This entry documents a search among 13 crystals that contain cobalt for a density of 6.9 g/cm³ (tolerance 0.2 g/cm³), evaluating candidates individually with PET-OMat-S in UPET.

For every candidate, the mean atomic mass is available in advance, as shown here.

\begin{tabular}{lrr}
\hline
candidate & structure & mean atomic mass (u) \\
\hline
NbCo2Ag & Pm-3m & 79.7 \\
Mn4Co3Ni & P4/mmm & 56.9 \\
MnCoB2 & I-4m2 & 33.9 \\
CrCoIrPb & F-43m & 127.6 \\
CoAgSn2 & P-3m1 & 101.1 \\
CoCuGe2 & Pmn2\_1 & 66.9 \\
Fe8Co3Ni & Pm-3m & 56.9 \\
Co2Cu & P4/mmm & 60.5 \\
CoCu2AuSn4 & P3m1 & 107.2 \\
Co2Ni2SiGe & Pm & 56.0 \\
CoNiCuAgSn4 & P2/m & 95.5 \\
CoNiPt6Si4Ge4 & Cm & 105.7 \\
Li6MnCoN4 & I222 & 17.6 \\
\hline
\end{tabular}

In earlier results for crystals that contain cobalt, the density was mostly higher when the mean atomic mass was higher. This tendency is used to select among the candidates. The search starts with NbCo2Ag, which gives 9.3 g/cm³. To bring the result down, a crystal with a lower mean atomic mass is chosen, namely Co2Ni2SiGe at 56.0 u, and it yields 8.3 g/cm³. The straight line through the two most recent results reaches the target at a mean atomic mass of about 22.8 u. Li6MnCoN4, whose mean atomic mass of 17.6 u is nearest, yields 3.2 g/cm³. Too low, so the search moves to a higher mean atomic mass. MnCoB2, with 33.9 u, gives 7.0 g/cm³. As the result falls within the tolerance, this crystal is the one the search was for.